# Tuning MgZnF4 (I4_1/amd) to a chosen lattice parameter c by varying the pressure

For MgZnF4 (I4_1/amd), we look for the pressure at which the lattice parameter c comes to 9.90 Å within 0.01 Å. All runs use PBE+D3 and are done in SIESTA 5.4.2. Runs can be done at 0, 2.5, 5 and 7.5 GPa, but not at any setting in between or beyond.

The search begins at 0 GPa, with a result of 10.03 Å. So far the value is too high. Since pressure usually shortens the lattice parameters, the next setting to try is 2.5 GPa, which gives 9.95 Å. A linear estimate from the last two runs points to about 4.1 GPa. We use 5 GPa, the nearest setting we can run, and obtain 9.90 Å. This lies within the tolerance, and we stop here after three runs.